At which biaxial strain in the (001) plane does the mean nearest-neighbour distance of C (diamond) reach 1.536 Å, within 0.002 Å? Calculations with PET-OMAD-S+D3(BJ) in UPET 0.3.1 are used to find out. The available settings are limited to -2, -1, 0, +1 and +2 %.

First up is +2 %, giving 1.553 Å. +1 % comes next, because the value is too high and stretching a crystal usually moves its atoms apart. This run gives 1.543 Å. By a linear estimate from the last two points, the target sits at about +0.3 %. The run at 0 %, the closest available, gives 1.535 Å. With 1.535 Å at 0 %, the target of 1.536 Å is met, after three runs.